The minimum direct gap of CsLaMoO5 (P4/nmm) is to be brought to 3.237 eV, within 0.004 eV, by varying the pressure. Each run is a PBEsol calculation in VASP. Runs are possible only at the following settings: 0, 3, 6 and 9 GPa.

Starting at 0 GPa, the result is 3.157 eV. Since the first run sat at one end of the range and came out too low, only the settings on the opposite side are left. 3 GPa is next and gives 3.206 eV. By a straight line through the last two points, the target lies at about 4.9 GPa. 6 GPa is nearest and gives 3.230 eV. Since the last step fell short, the search goes on to 9 GPa, which gives 3.239 eV. That is within the tolerance. The search stops here, after four runs.